### Finding the pressure that gives WMo (R-3m) a chosen lattice parameter c

The goal is the pressure at which WMo (R-3m) has a lattice parameter c of 12.4831 Å, to within 0.0040 Å. Each run uses PBEsol in Quantum ESPRESSO. Calculations can be done for 0, 3, 6 and 9 GPa and for no other setting.

The first setting tried is 9 GPa. It yields 12.4062 Å. The result is too low, and pressure usually shortens the lattice parameters. So 3 GPa is the next setting. It yields 12.4568 Å. The linear estimate from the last two runs is about −0.1 GPa. We take 0 GPa, the nearest available, and obtain 12.4838 Å. With 12.4838 Å, the run at 0 GPa meets the target of 12.4831 Å. In total, three runs were needed.